It is to be determined at which pressure a volume per atom of 17.144 Å³ ± 0.100 Å³ is obtained for Y2Al8Co (P4/mmm). CHGNet 0.3.0 calculations are run in the chgnet package for this. Runs may be carried out at 0, 5, 10 and 15 GPa, and at no other settings.

A starting run at 0 GPa yields 18.116 Å³.

Because pressure lowers the volume per atom, a value that is too high indicates on which side the next setting should lie. The setting 10 GPa was taken and yielded 16.545 Å³.

About 6.2 GPa is obtained as a linear estimate from the last two runs. 5 GPa is the nearest setting available, and 17.160 Å³ is found there.

With this, the target of 17.144 Å³ is met within the tolerance, and the search is ended.